Question: what biaxial strain in the (010) plane gives BiSBr (Pnma) a band gap of 2.30 eV, within 0.01 eV? Runs at several settings with r2SCAN+D4 in VASP answer it. The available settings are -2, -1, 0, +1 and +2 %. Runs at other values are not possible.

We start at -2 % and obtain 2.20 eV. First run: extreme setting, value too low. Only the settings on one side remain, so 0 % comes next. Result: 2.30 eV. That is close enough to the target 2.30 eV, and the search ends after two runs.